We want to find the biaxial strain in the (001) plane at which Na2TaNbO6 (P4/mmm) has a band gap of 2.160 eV, to within 0.008 eV, using r2SCAN calculations in VASP. The geometries used here come from an earlier relaxation with PBE. Calculations are available only at the following settings: -3, -2, -1 and 0 %.

At 0 %, the first run gives 2.060 eV. The opening run was placed at the edge of the range of settings. Its result fell short of the target, which leaves only the settings on one side to explore. Moving to −2 % gives 2.139 eV. A straight line through the last two runs reaches the target at about −2.5 %. The nearest available setting is −3 %, which gives 2.180 eV. The two neighbouring settings −3 % and −2 % bracket the target of 2.160 eV, and neither comes within the tolerance. The nearer result belongs to −3 % and equals 2.180 eV. Drawing a straight line between the two results suggests that the target would be reached at about −2.5 %.